For NiRuBi2 (P-3m1), the biaxial strain in the (0001) plane is varied until the calculated density equals 11.72 g/cm³ within 0.01 g/cm³. All runs use MACE-MPA-0 in MACE. Calculations are available only at the settings -0.8, 0, +0.8 and +1.6 %.

At 0 %, the first calculation yields 11.89 g/cm³. At this stage the value was too high. It is known that stretching a crystal usually lowers its density. The search therefore turned to +0.8 %, and the result was 11.81 g/cm³.

The last two results, joined by a straight line, point to about +1.70 %. Since the nearest available setting is +1.6 %, the next run is made there. It gives 11.72 g/cm³. This meets the target of 11.72 g/cm³ within the tolerance, and the search concludes after three runs.

The table below lists all runs described above, in the order in which they were carried out.

| strain (%) | density (g/cm³) |
|---|---|
| 0 | 11.89 |
| 0.8 | 11.81 |
| 1.6 | 11.72 |